Using UPET with PET-OMat-S, we search for the pressure that brings the volume per atom of AuPdSn2 (P-31m) to 20.95 Å³ within 0.07 Å³. The accessible settings are restricted to 0, 2, 4 and 6 GPa.

At 0 GPa, the result is 22.14 Å³.
The current value is too high, and pressure lowers the volume per atom. The search therefore moves to 4 GPa, with 21.15 Å³.
The direction is right, the step too small. At 6 GPa, further on, the result is 20.80 Å³.
Between the adjacent settings 4 GPa and 6 GPa, the result crosses the target of 20.95 Å³ without either falling within tolerance. 6 GPa is closest, with 20.80 Å³. Linear interpolation gives about 5.1 GPa.